For La2TiO5 (Pnma), the strain normal to the plane depends on the biaxial strain in the (010) plane. We look for the setting that gives 1.87 %, within 0.20 %, using r2SCAN in VASP. The choice is restricted. Runs are possible at -2, -1, +1 and +2 %, and not at values in between.

The search begins at +1 %, and this run gives -0.84 %.

Here the result is too low. Since a crystal that is stretched in a plane usually gets thinner across it, we can tell where to look rather than guess. The next run uses -2 %, and it yields 1.77 %.

This is within the tolerance of the target, so the search ends after two runs.